**Matching a target elastic constant C44 within crystals that contain lead**

I look for an elastic constant C44 of 60 GPa, within 2 GPa, among 14 crystals that contain lead. Each candidate is calculated separately with PBE in VASP 6.6.1. I start from the volumes per atom calculated earlier for each candidate.

| candidate | volume per atom (Å³) |
|---|---|
| BaPbF4 (R-3m) | 19.278 |
| Sr2HfPbO6 (P4/mmm) | 14.881 |
| PtPb (NiAs type) | 23.030 |
| Pb2SeS (P3m1) | 34.974 |
| CsPbCl3 (cubic perovskite) | 37.352 |
| Ba2ZrPbO6 (Fm-3m) | 15.747 |
| SnPbBi2O6 (R-3) | 17.053 |
| Sr2TiPbO6 (P4/mmm) | 13.991 |
| CdPb2Se3 (P-3m1) | 27.790 |
| PbSe (wurtzite) | 36.794 |
| ZnPbCl6 (R-3) | 25.819 |
| Cs2GePbI6 (P4/mmm) | 47.946 |
| Cs2PbCl6 (Fm-3m) | 35.267 |
| AgAuPb2 (Heusler) | 24.512 |

My choice follows earlier results for crystals that contain lead, in which the elastic constant C44 is mostly lower where the volume per atom is larger. I begin with CsPbCl3 and get an elastic constant C44 of 5 GPa. Too low a result was obtained, and the next candidate, Sr2HfPbO6, was picked for its smaller volume per atom of 14.881 Å³. Its result is 60 GPa. That is the crystal sought. I needed two runs to find it.